## Strain along [001] under uniaxial stress and the density of Au3Pd (Cu3Au type)

This section determines the strain along [001] under uniaxial stress at which the density of Au3Pd (Cu3Au type) reaches 17.539 g/cm³, within 0.005 g/cm³. The question is answered by calculations with PBEsol in SIESTA 5.4.2. Calculations can be performed only at the following settings: -3, -1.5, 0, +1.5 and +3 %.

A first calculation is carried out at 0 % and returns 17.487 g/cm³. The result so far is too low. The relation that stretching a crystal usually lowers its density determines the side on which the search continues, and the calculation at -1.5 % yields 17.523 g/cm³. Although the previous step moved toward the target, it fell short. The search continues further at -3 %, which yields 17.541 g/cm³. With this result the target of 17.539 g/cm³ is met within the tolerance, and the search is complete.

All of the runs are collected below, in the sequence in which they were made.

\begin{tabular}{lr}
\hline
strain (\%) & density (g/cm³) \\
\hline
0 & 17.487 \\
-1.5 & 17.523 \\
-3 & 17.541 \\
\hline
\end{tabular}